One of 10 crystals that contain silicon is to be found whose effective hole mass is 0.470 mₑ, to within 0.090 mₑ. revPBE calculations in SIESTA treat one candidate at a time. Earlier calculations give the band gap of each candidate:

```json
[
  {"candidate": "MgZnSi2O6 (Cm)", "band gap (eV)": 3.10},
  {"candidate": "Hf3SiO8 (Immm)", "band gap (eV)": 2.63},
  {"candidate": "SiC (zinc blende)", "band gap (eV)": 1.43},
  {"candidate": "Zr3SiO8 (Immm)", "band gap (eV)": 2.40},
  {"candidate": "HfSi3O8 (P2/m)", "band gap (eV)": 1.78},
  {"candidate": "Si3SnS8 (C2)", "band gap (eV)": 2.14},
  {"candidate": "SnSiO3 (cubic perovskite)", "band gap (eV)": 0.53},
  {"candidate": "Si3GeO8 (P2/m)", "band gap (eV)": 3.02},
  {"candidate": "Si2CO6 (C2)", "band gap (eV)": 6.03},
  {"candidate": "Si3SnO8 (R3m)", "band gap (eV)": 2.72}
]
```

For crystals that contain silicon, a larger band gap has mostly gone with a larger effective hole mass in earlier results, and the choice follows this.

For Hf3SiO8, the first candidate, the effective hole mass is 1.776 mₑ. Too high, so next a crystal with a smaller band gap: SnSiO3, at 0.53 eV. It gives 0.418 mₑ. This matches the target of 0.470 mₑ, so this crystal is the one sought. The search ends after two runs.